Which of 13 crystals of space group I4/mmm has an effective hole mass of 0.88 mₑ, within 0.05 mₑ? To answer this, the effective hole mass is calculated for one candidate at a time with PBE in CP2K.

The following table lists the minimum direct gap of each candidate, known from earlier calculations.

| candidate | minimum direct gap (eV) |
|---|---|
| Sr3Zr2O7 | 3.4 |
| YSc2GaN4 | 0.5 |
| La2MgO4 | 2.6 |
| CdPb2F6 | 4.0 |
| RbAgSe | 1.8 |
| Zr2Pb3O7 | 2.0 |
| Li2PdH4 | 2.0 |
| Li2Ta2PbO7 | 3.0 |
| Li2MgTa2O7 | 2.9 |
| Zr2Pb3S7 | 1.1 |
| Ba3Sc2S6 | 1.2 |
| Sr3Ti2O7 | 2.2 |
| Sr3Hf2O7 | 4.0 |

Among crystals of space group I4/mmm, a larger minimum direct gap has mostly gone with a larger effective hole mass in earlier results. The choice of candidate follows this.

The first candidate is CdPb2F6, with a calculated effective hole mass of 1.08 mₑ.

Because the last result is too high, Sr3Zr2O7 is chosen next for its smaller minimum direct gap, 3.4 eV. It yields 1.39 mₑ.

The rule of thumb fails for Sr3Zr2O7, whose result moved away from the target, indicating that the minimum direct gap does not account for everything. More candidates follow. A smaller minimum direct gap is needed after this high result, and Sr3Ti2O7, at 2.2 eV, is calculated next, giving 1.39 mₑ.

Too high a result leads to Zr2Pb3S7, a candidate with a smaller minimum direct gap (1.1 eV). The calculation gives 0.91 mₑ.

That crystal meets the target of 0.88 mₑ, and the search stops here.